Our goal: tune the biaxial strain in the (111) plane until the volume per atom of MgSe (rock salt) comes to 20.866 Å³, to within 0.070 Å³. Each run is a PBE+D4 calculation done in CP2K. The list of possible settings is short: -1.2, 0, +1.2 and +2.4 %. Nothing outside that list can be run.

At +2.4 %, our first calculation comes out at 21.383 Å³.

The value so far is too high. We know that stretching a crystal usually gives it more volume, so the next setting should be on the side this points to. That is 0 %, and it gives 20.644 Å³.

A straight line through the last two runs reaches the target at about +0.7 %. The nearest setting we can use is +1.2 %, and it gives 21.014 Å³.

So the search ends without a setting that works. The results for 0 % and +1.2 % sit on either side of 20.866 Å³, and each is outside the tolerance. Of the two, +1.2 % comes closest, with 21.014 Å³. Drawing a straight line between them, we would reach the target at roughly +0.7 %.